# Search among films that contain indium for a target band gap

Target: a band gap of 0.48 eV, within 0.08 eV. Candidates: 10 films that contain indium. Method: PBEsol in VASP, one candidate per run.

Values of mean nearest-neighbour distance for each candidate, from earlier calculations, are listed below.

```
candidate          crystal structure    film  mean nearest-neighbour distance (Å)
AlIn4Sb3As2(010)                  Cm   4.5 Å                               2.5996
InAs(110)                zinc blende  10.7 Å                               2.6241
AlIn2SbP2(100)                  Imm2   8.4 Å                               2.4926
InP(110)                 zinc blende   6.2 Å                               2.5285
InCo(110)                  CsCl type  17.4 Å                               2.6313
In3Ag2(10-10)                  P-3m1   4.1 Å                               2.8608
In3Ni2(0001)                   P-3m1   5.3 Å                               2.6518
Sc2Al3InN6(10-10)               P31m   9.8 Å                               1.9133
GaInS3(10-10)                    R32   3.7 Å                               2.3592
Sc2InN3(001)                    Immm   4.8 Å                               2.2296
```

Among films that contain indium, a larger mean nearest-neighbour distance has mostly been found together with a smaller band gap in earlier results. This trend is used to select candidates.

The first candidate is InCo(110). Its band gap comes out as 0.00 eV. Since the value is below the target, AlIn2SbP2(100) is chosen next for its smaller mean nearest-neighbour distance of 2.4926 Å. It yields 0.92 eV. From a straight line through the two most recent results, the target lies at a mean nearest-neighbour distance of about 2.5589 Å. The next run is therefore InP(110) (mean nearest-neighbour distance 2.5285 Å), giving 0.53 eV. This meets the target of 0.48 eV, so the search ends with this crystal after three runs.